Screening crystals with the rock-salt structure that contain antimony for a specified lattice parameter a

The aim is to find, among 8 crystals with the rock-salt structure that contain antimony, one with a lattice parameter a of 6.004 Å, within 0.020 Å. Candidates are calculated one by one with PBE in GPAW.

For all candidates, the mean atomic mass is known beforehand:

| candidate | mean atomic mass (u) |
|---|---|
| SbSe | 100 |
| AlSb | 74 |
| BiSb | 165 |
| YSb | 105 |
| CdSb | 117 |
| InSb | 118 |
| GeSb | 97 |
| GaSb | 96 |

Earlier results for crystals with the rock-salt structure that contain antimony show that those with a higher mean atomic mass mostly have a larger lattice parameter a. This guides the choice.

For GeSb, the first candidate, the lattice parameter a comes out as 5.811 Å.

This is too low, so the next candidate has a higher mean atomic mass: InSb, with 118 u. It gives 6.125 Å.

A straight line through the last two results puts the target at a mean atomic mass of about 110 u. Of the remaining candidates, YSb comes nearest, with 105 u. It gives 6.194 Å.

YSb does not follow the rule of thumb: its result moved away from the target. Other factors besides mean atomic mass play a part. To bring the value down, SbSe is taken next, with a lower mean atomic mass of 100 u. It gives 5.989 Å.

This is the crystal that was looked for, after four runs.